Here we have 8 crystals of space group Imm2 that contain selenium, and we want the one whose formation energy is −0.41 eV/atom, give or take 0.04 eV/atom. The formation energy of each candidate gets calculated with PBEsol in VASP, one after the other. Here is the volume per atom for every candidate, taken from earlier calculations:

```
candidate  volume per atom (Å³)
Cu2SiSeS2                 18.18
Zr2SeS                    18.39
Ti2SeS                    15.44
Zn5TeSe4                  23.45
Zn7Se6S                   21.93
Cd3Te2Se                  32.11
Hf2SeS                    17.68
V2SeS                     13.89
```

Here is what guides the choice: among crystals of space group Imm2 that contain selenium, a larger volume per atom mostly goes with a higher formation energy, going by earlier results.

1. We start with Zr2SeS, whose formation energy comes out as −1.61 eV/atom.
2. The result lies below the target. The next candidate therefore has a larger volume per atom, namely Cd3Te2Se at 32.11 Å³, and gives −0.43 eV/atom.

That matches −0.41 eV/atom, so the search ends here after two runs.